The question is which of 11 crystals that contain bismuth has an effective hole mass of 1.328 mₑ, within 0.090 mₑ. The effective hole mass is calculated with LDA in CP2K, for one candidate at a time. Before these calculations, the structures were relaxed with PBE.

Below, the band gap of each candidate is given. All values stem from earlier calculations.

```
candidate   structure  band gap (eV)
Na2Bi2TeS3         Cm          0.903
ScAlBi2O6          R3          2.892
Ga6BiPO14         R3m          0.793
InBiTeS2         Imm2          1.054
Ca2VBiO6         I4/m          0.676
AlFe2BiO6          R3          0.599
KTi2BiO6         Amm2          2.430
Na2AgBi3S6       C2/m          0.617
MgSnBi2O6          Cm          2.336
BiSbTe2S         C2/m          0.344
Ti3Bi4O12        C2/m          1.528
```

The choice is guided by earlier results. For crystals that contain bismuth, those with a larger band gap mostly show a larger effective hole mass.

The search starts with KTi2BiO6. It gives 1.571 mₑ.

This is too high. So the next candidate should have a smaller band gap. It is MgSnBi2O6, with a band gap of 2.336 eV. It gives 1.614 mₑ.

This is further from the target than before, although the rule of thumb said otherwise. The case of MgSnBi2O6 shows that the band gap is not all that counts. The search goes on. Since the value lies above the target, the search moves to a smaller band gap and takes Ti3Bi4O12 (1.528 eV), which yields 1.651 mₑ.

The result for Ti3Bi4O12 moved away from the target. This goes against the rule of thumb. So the band gap is not all that counts. The search goes on. To lower the result, a crystal with a smaller band gap is required, and Na2Bi2TeS3, with 0.903 eV, is selected. It gives 0.660 mₑ.

By a linear estimate, the target needs a band gap of about 1.324 eV. Among the remaining crystals, InBiTeS2 is closest (1.054 eV). It gives 1.270 mₑ.

InBiTeS2 gives 1.270 mₑ, which meets the target.